This section describes a search among 12 films with (10-10) faces for a surface energy of 1.35 J/m², with a tolerance of 0.09 J/m². Calculations are performed with r2SCAN in the unnamed code, one candidate at a time. For each candidate, the mean nearest-neighbour distance obtained in earlier calculations is shown below.

```
candidate          crystal structure    film  mean nearest-neighbour distance (Å)
SiO2(10-10)                   P3_121   7.2 Å                                 1.56
InN(10-10)                  wurtzite   6.2 Å                                 2.07
NbSiC2(10-10)                 P6_3mc   8.2 Å                                 1.91
Pt2Si(10-10)                   P-62m  22.5 Å                                 2.40
GaP(10-10)                  wurtzite   6.6 Å                                 2.29
AuPd2Te6(10-10)                P-31m  12.3 Å                                 2.65
Cr2N(10-10)                    P-31m  16.3 Å                                 1.89
Y2CO(10-10)                     R-3m   6.0 Å                                 2.23
In6SbAs3P2(10-10)               P31m  19.3 Å                                 2.60
CdSe(10-10)                 wurtzite  15.2 Å                                 2.61
CdTe(10-10)                 wurtzite  16.2 Å                                 2.80
MnInCu4(10-10)                P6_3mc   8.4 Å                                 2.53
```

In earlier results for films with (10-10) faces, the surface energy is mostly lower when the mean nearest-neighbour distance is larger. The selection of candidates is based on this.

For In6SbAs3P2(10-10), the first candidate, the calculated surface energy is 0.56 J/m².

A smaller mean nearest-neighbour distance is sought in the next candidate because the last result lies below the target. This leads to Y2CO(10-10), with 2.23 Å, which gives 2.21 J/m².

From the last two results, a linear estimate points to a mean nearest-neighbour distance of roughly 2.42 Å. Among those left, Pt2Si(10-10) is closest with 2.40 Å. It returns 1.53 J/m².

A linear estimate from the last two results places the target near a mean nearest-neighbour distance of 2.44 Å. The closest remaining candidate is MnInCu4(10-10), at 2.53 Å, which yields 1.42 J/m².

With this result inside the tolerance, the crystal is identified as the one sought, after four runs.